The question addressed here is the biaxial strain in the (001) plane needed for the density of MgHfFe2Pt2 (Imm2) to reach 12.514 g/cm³ within 0.020 g/cm³. It is answered by MACE-MPA-0 calculations run in MACE. Calculations are available only at -1, 0, +1 and +2 %.

The initial run is made at +2 % and gives 12.214 g/cm³.

It is known that stretching a crystal usually lowers its density. Given a result that is too low, the search continued with +1 %, which gave 12.330 g/cm³.

A straight line through the previous two results crosses the target at about -0.6 %. Taking the nearest available setting, -1 %, yields 12.560 g/cm³.

The target lies between the results at -1 % and +1 %, so the next run is made at 0 %, which lies between them. It gives 12.446 g/cm³.

The neighbouring settings -1 % and 0 % give results on either side of 12.514 g/cm³, both outside the tolerance. No setting in the search satisfies it. The best available is -1 %, with 12.560 g/cm³, while a linear estimate puts the target at about -0.6 %.

Every run mentioned above appears in the following table, ordered as the runs were carried out.

\begin{tabular}{lr}
\hline
strain (\%) & density (g/cm³) \\
\hline
2 & 12.214 \\
1 & 12.330 \\
-1 & 12.560 \\
0 & 12.446 \\
\hline
\end{tabular}